The pressure at which the density of NbCl3O (P4_2/mnm) reaches 3.65 g/cm³, within 0.03 g/cm³, is sought by calculations with rev-vdW-DF2 in VASP 6.6.1. Runs are restricted to 0, 1.5, 3 and 4.5 GPa.

A first run is made at 0 GPa and gives 3.15 g/cm³. Because pressure raises the density, and the value so far is too low, the search was moved to 1.5 GPa. A value of 3.38 g/cm³ was found. The last two runs, joined by a straight line, point to about 3.3 GPa. The nearest setting that can be used is 3 GPa, where 3.54 g/cm³ is found. From a straight line through the two most recent results, the target is expected near 4.0 GPa. At 4.5 GPa, the closest available setting, 3.67 g/cm³ is obtained. This lies within the tolerance of the target, and the search is stopped here.